For In (I4/mmm), the goal is a Drude plasma energy of 10.71 eV within 0.01 eV, and the biaxial strain in the (001) plane that gives it is sought through PBEsol calculations in the unnamed plane-wave code. Runs are possible at 0, +0.5, +1 and +1.5 % only, so the answer has to be one of these settings.

A first run is made at +1 % and gives 10.59 eV.

The result lies below the target. To find out which way to move, the next run is made at +1.5 %, which gives 10.55 eV.

That step was in the wrong direction. On the other side, at 0 %, the result is 10.72 eV.

With this value inside the tolerance, the search stops after three runs.